Finding the share of O replaced by Br at which TiO2 (rutile) reaches a set lattice parameter a

The task is to find the share of O replaced by Br at which TiO2 (rutile) has a lattice parameter a of 5.03 Å, to within 0.02 Å. I use PET-OMat-S in UPET for the runs. Calculations can be run at 0, 3.12, 6.25 and 12.5 %, but not at values in between or beyond these.

At 0 %, the first calculation yields 4.65 Å. Run one was made at the extreme setting and fell short of the target. With the remaining settings all on one side, 3.12 % came next. Its result was 4.75 Å. From the last two runs, a linear estimate gives roughly 11.9 %. I use 12.5 %, as close as the settings allow, and get 5.04 Å. With that, the target is met and no further runs are needed.

The table below lists every run described above, in the order I made them.

| share replaced (%) | a (Å) |
|---|---|
| 0 | 4.65 |
| 3.12 | 4.75 |
| 12.5 | 5.04 |